Determination of the isotropic strain yielding a specified width of the top valence band for CsSnI3 (cubic perovskite)

A width of the top valence band of 2.01 eV, within 0.04 eV, was sought for CsSnI3 (cubic perovskite) by varying the isotropic strain. All runs were performed with PBEsol in the unnamed plane-wave code. The settings available for the runs are limited to 0, +0.6, +1.2, +1.8 and +3 %.

The search was begun at +1.2 %, where 2.21 eV was obtained. As the value was too high and the direction of change was not yet known, a second run was made at +3 %. It gave 1.89 eV.

A linear estimate from the last two runs places the target near +2.33 %. The run was made at +1.8 %, the closest setting available, and gave 2.10 eV. Between +1.8 % and +3 %, two neighbouring settings, the target of 2.01 eV is passed, but neither result lies within the tolerance. The nearer one belongs to +1.8 % and amounts to 2.10 eV. On a straight line between the two, the target would be reached at about +2.31 %.